### Matching a target minimum direct gap within a set of crystals of space group Pnma

This search asks which of 9 crystals of space group Pnma reaches a minimum direct gap of 1.5 eV, with a tolerance of 0.1 eV. The calculations use PBEsol in VASP and treat the candidates one by one. Before we start, it helps to look at what earlier calculations tell us. The following table gives the formation energy for each candidate.

| candidate | formation energy (eV/atom) |
|---|---|
| InPO4 | -2.1128 |
| LiNbO3 | -2.6498 |
| SnTeO4 | -0.9556 |
| MgSO4 | -2.0757 |
| LiScO2 | -3.0249 |
| BiF3 | -2.4573 |
| MgInBr3 | -1.2787 |
| RbCaI3 | -1.7714 |
| CsI3 | -1.0671 |

To choose among the candidates, we rely on earlier results for crystals of space group Pnma. In those, a higher formation energy has mostly been accompanied by a smaller minimum direct gap.

1. The first candidate is RbCaI3, and the calculation gives a minimum direct gap of 3.4 eV.
2. Since the result is too high, the next candidate should have a higher formation energy. SnTeO4, at -0.9556 eV/atom, gives 1.5 eV.

With this result we have found the crystal we were after, and no further calculations are needed. In total, the search for 1.5 eV took two runs.